Rb2Se (antifluorite): setting the mean nearest-neighbour distance by biaxial strain in the (001) plane

Calculations in CP2K 2026.2 with PBE are used here. They should find the biaxial strain in the (001) plane at which Rb2Se (antifluorite) reaches a mean nearest-neighbour distance of 3.55 Å, within 0.01 Å. Each run must use one of the listed settings. These are -1.2, 0, +1.2 and +2.4 %.

At 0 %, the first run gives 3.53 Å.

Here the result is too low. It is known that stretching a crystal usually moves its atoms apart. Following this, we try +2.4 %. It yields 3.57 Å.

A straight line through the last two runs reaches the target near +1.2 %. The closest available setting is +1.2 %. It gives 3.55 Å.

Close enough. The target of 3.55 Å is reached, and the search ends after three runs.